Here we search 10 crystals of three elements for a formation energy of −2.5775 eV/atom. The tolerance is 0.0900 eV/atom. We calculate one candidate after the other with MACE-MPA-0 in MACE.

We already know the mean nearest-neighbour distance of each candidate from earlier calculations:

\begin{tabular}{lr}
\hline
candidate & mean nearest-neighbour distance (Å) \\
\hline
MnNi2Ge (Heusler) & 2.520 \\
ScTaO4 (C2/m) & 1.953 \\
NbRuO4 (I-4m2) & 2.027 \\
BaHfGe (P4/nmm) & 3.024 \\
Ba4Te3Se (Pm-3m) & 3.495 \\
Ca2GeO4 (Pbam) & 2.056 \\
AlFe2Co3 (P-3m1) & 2.464 \\
Mg3Zn5Se8 (Pm) & 2.512 \\
W2Si3Ge (Imma) & 2.613 \\
TiAlCu (P3m1) & 2.671 \\
\hline
\end{tabular}

Earlier results for crystals of three elements link the two properties: a larger mean nearest-neighbour distance mostly comes with a higher formation energy. This holds for crystals of three elements, and we use it to guide the choice. We begin with W2Si3Ge and get −0.2457 eV/atom. That is too high. So next we pick a crystal with a smaller mean nearest-neighbour distance: ScTaO4, at 1.953 Å. It gives −3.3644 eV/atom. Using a straight line through the last two results, we aim for a mean nearest-neighbour distance near 2.120 Å. The best match left is Ca2GeO4, at 2.056 Å. It gives −2.5957 eV/atom. This is the crystal we were looking for.